Goal: among 10 films with (11-20) faces, find one with a net spin moment per atom of 0.446 μB within 0.050 μB. Each candidate is calculated in turn with r2SCAN using the unnamed code. All crystal structures had been relaxed with PBEsol before these calculations.

The density of states near the Fermi level of each candidate is known from earlier calculations, as listed below.

```
candidate           crystal structure                    film  DOS within 0.2 eV of the Fermi level (states/eV per atom)
CoPd(11-20)                   WC type                   8.0 Å                                                       0.85
CoNiPd(11-20)                    P3m1                   5.2 Å                                                       0.86
CoW(11-20)                    WC type                   6.7 Å                                                       0.84
MgZnCuO3(11-20)                  P3m1                   9.6 Å                                                       0.22
CoCu2Ag(11-20)                  P-6m2                   7.8 Å                                                       0.46
Fe3Ge2(11-20)                   P-6m2                   3.9 Å                                                       0.65
InCo3Ni3Pd2(11-20)                  –  8 Å, In at the surface                                                       0.90
HfVN2(11-20)                    P-6m2                   3.6 Å                                                       0.45
MnFeNiPt(11-20)                   R3m                   8.0 Å                                                       0.68
Ta2Nb3VC3(11-20)                    –   9 Å, V at the surface                                                       0.43
```

Earlier results for films with (11-20) faces show that those with a higher density of states near the Fermi level mostly have a larger net spin moment per atom. This guides the choice.

For MnFeNiPt(11-20), the first candidate, the net spin moment per atom is 1.942 μB.

Since the result exceeds the target, MgZnCuO3(11-20) follows, with a lower density of states near the Fermi level of 0.22 states/eV per atom, and yields 0.167 μB.

Since the result falls short of the target, Ta2Nb3VC3(11-20) follows, with a higher density of states near the Fermi level of 0.43 states/eV per atom, and yields 0.194 μB.

Too low. Turning to a higher density of states near the Fermi level, the next candidate is CoCu2Ag(11-20) (0.46 states/eV per atom), which gives 0.476 μB.

That matches the target of 0.446 μB, so this is the crystal the search was looking for. Total: four runs.